Goal: a minimum direct gap of 4.25 eV ± 0.01 eV for BN (P-6m2), by varying the biaxial strain in the (0001) plane. Calculations: rev-vdW-DF2, Quantum ESPRESSO 7.5. Runs are possible only at -1, 0, +1 and +2 %.

The run at 0 % comes out at 4.40 eV. Too high, and one run shows no direction, so a second run follows at -1 %: 4.48 eV. Drawing a straight line through the last two results gives roughly +1.9 %. The closest setting, +2 %, yields 4.24 eV. This lies within the tolerance. Done after three runs.